Screening crystals that contain molybdenum for a chosen value of the volume per atom

We have 10 crystals that contain molybdenum and want one with a volume per atom of 26.8 Å³, give or take 0.9 Å³. The volume per atom is obtained from PBE calculations in VASP, for one candidate after another. As a guide, the following table lists the mean atomic mass of each candidate, which is known beforehand.

| candidate | structure | mean atomic mass (u) |
|---|---|---|
| MoH6 | P4 | 14.57 |
| MoH4 | P6/mmm | 20.00 |
| TiMoGe4 | Cmmm | 72.39 |
| Hf3MoSi | Pmmm | 131.90 |
| Li2Mo3Sb | P-6m2 | 70.58 |
| TiMoSe3 | cubic perovskite | 76.15 |
| Ta6Mo | Im-3m | 168.81 |
| Li4Al2Mo | P6/mmm | 25.38 |
| WMo4 | Pm-3m | 113.53 |
| VMo3 | Cu3Au type | 84.70 |

We choose with a rule drawn from earlier results for crystals that contain molybdenum: a higher mean atomic mass mostly means a larger volume per atom.

For the first candidate, TiMoGe4, the calculation gives 15.8 Å³. The result lies below the target. We therefore move to Hf3MoSi, with a higher mean atomic mass of 131.90 u, and obtain 29.1 Å³. A straight line through the last two results puts the target at a mean atomic mass of about 121.61 u. Of the candidates left, WMo4 comes nearest (113.53 u), and it gives 20.4 Å³. The search ends without a match. On the results so far and the rule guiding the search, the crystal sought should have a mean atomic mass between 113.53 u and 131.90 u, yet none of the untried candidates falls in that range. The closest result was that of Hf3MoSi, at 29.1 Å³.